Using PBE in VASP 6.6.1, we searched for the biaxial strain in the (001) plane giving a maximum zone-centre phonon frequency without LO shift of 712.3 cm⁻¹ for LaAlO3 (I4/mcm), to within 0.9 cm⁻¹. Only the settings 0, +1, +2 and +3 % were accessible to the calculations.

At 0 %, the first result was 729.5 cm⁻¹. With the first run at one end of the range and its value too high, the remaining settings all lay on one side. We ran +2 % next and obtained 714.8 cm⁻¹. The change was in the right direction but too small, so we went on to +3 %, which gave 711.9 cm⁻¹. That result lay close enough to the target of 712.3 cm⁻¹, so no further runs were made. Interpolated between the runs, 712.3 cm⁻¹ itself corresponded to about +2.86 %.

The runs are listed below in the order in which they were done.

```
strain (%)  max. phonon at Γ, no LO shift (cm⁻¹)
0                                          729.5
2                                          714.8
3                                          711.9
```